# Finding the biaxial strain in the (001) plane that gives PtH4 (I4_1md) a set density

Task: find the biaxial strain in the (001) plane at which the density of PtH4 (I4_1md) reaches 8.46 g/cm³ within 0.01 g/cm³, using PBEsol calculations in VASP. The available settings are -2, -1, 0, +1 and +2 %, and no others.

The run at 0 % comes out at 8.55 g/cm³. Because stretching a crystal usually lowers its density, a value that is too high calls for +1 %. Result: 8.51 g/cm³.

The last two runs, joined by a straight line, point to about +2.2 %. At +2 %, the closest available, the result is 8.46 g/cm³. This matches 8.46 g/cm³ within the tolerance. The search ends after three runs.